Which biaxial strain in the (001) plane gives NiSi (Pnma) a mean nearest-neighbour distance of 2.262 Å, to within 0.001 Å? Calculations with PBEsol in VASP 6.6.1 are used to find out. Consider only -1.6, -0.8, 0, +0.8 and +1.6 %, since runs at any other setting are not possible here.

The run at −0.8 % returns 2.258 Å. The value so far is too low. Since stretching a crystal usually moves its atoms apart, the next setting is +0.8 %. It gives 2.270 Å. A linear estimate based on the last two runs gives about −0.27 %. At 0 %, the nearest available setting, the result is 2.264 Å. The search ends without a setting that meets the target 2.262 Å. The results for the neighbouring settings −0.8 % and 0 % bracket it, yet both lie outside the tolerance. Setting 0 % comes closest, with 2.264 Å. By linear interpolation, the target would be reached at about −0.27 %.

All runs are tabulated below in the order performed.

```
strain (%)  mean nearest-neighbour distance (Å)
−0.8                                      2.258
0.8                                       2.270
0                                         2.264
```